At which biaxial strain in the (010) plane does MgZnO2 (Pmmn) have a density of 5.57 g/cm³, within 0.01 g/cm³? This is determined with rigid-ion Morse calculations in LAMMPS. Only the following settings are available for runs: -2, -1, 0, +1 and +2 %.

The first run, at 0 %, gives 5.44 g/cm³.
The current value is too low, and stretching a crystal usually lowers its density. The search therefore moves to -1 %. The result there is 5.51 g/cm³.
A straight-line estimate gives about -1.9 %. The nearest setting, -2 %, yields 5.57 g/cm³.
With this result inside the tolerance, the search ends. It took three runs.